### Which of the crystals that contain chromium reaches a chosen formation energy

Which of 11 crystals that contain chromium has a formation energy of -2.427 eV/atom, within 0.100 eV/atom? We calculate the formation energy with PBEsol in VASP, one candidate at a time.

The following table gives, for every candidate, the mean nearest-neighbour distance known from earlier calculations.

<table>
<tr><th>candidate</th><th>mean nearest-neighbour distance (Å)</th></tr>
<tr><td>Cr3W4 (C2/m)</td><td>2.5841</td></tr>
<tr><td>CrFe (CsCl type)</td><td>2.4132</td></tr>
<tr><td>TaCrSe4 (Cmmm)</td><td>2.4688</td></tr>
<tr><td>Ba2VCrO6 (P4/mmm)</td><td>2.0972</td></tr>
<tr><td>SrCrO4 (I4_1/amd)</td><td>1.7942</td></tr>
<tr><td>LaCrO3 (R-3c)</td><td>2.0428</td></tr>
<tr><td>CrFeB2 (Pmc2_1)</td><td>1.9500</td></tr>
<tr><td>Hf4Cr3N7 (C2/m)</td><td>2.1198</td></tr>
<tr><td>Cr2AgTe4 (spinel)</td><td>2.6835</td></tr>
<tr><td>Cr2CuS4 (C2/m)</td><td>2.2921</td></tr>
<tr><td>Sr2CrCoO6 (P4/mmm)</td><td>2.0219</td></tr>
</table>

Within crystals that contain chromium, a crystal with a larger mean nearest-neighbour distance mostly also has a higher formation energy, according to earlier results. The choice of the next candidate rests on this.

A first calculation, for TaCrSe4, returns -0.477 eV/atom. This result is too high, so we turn to a crystal with a smaller mean nearest-neighbour distance: Sr2CrCoO6, whose mean nearest-neighbour distance is 2.0219 Å. It gives -2.178 eV/atom. Drawing a straight line through the two latest results, we expect the target at a mean nearest-neighbour distance of roughly 1.9565 Å. CrFeB2, with 1.9500 Å, lies nearest among the rest. It yields -0.473 eV/atom. Here CrFeB2 departs from the expected trend and moves away from the target, so more than the mean nearest-neighbour distance matters. The search continues. We are above the target and move to SrCrO4, whose mean nearest-neighbour distance of 1.7942 Å is smaller. This gives -2.465 eV/atom. This crystal matches the target -2.427 eV/atom and ends the search after four runs.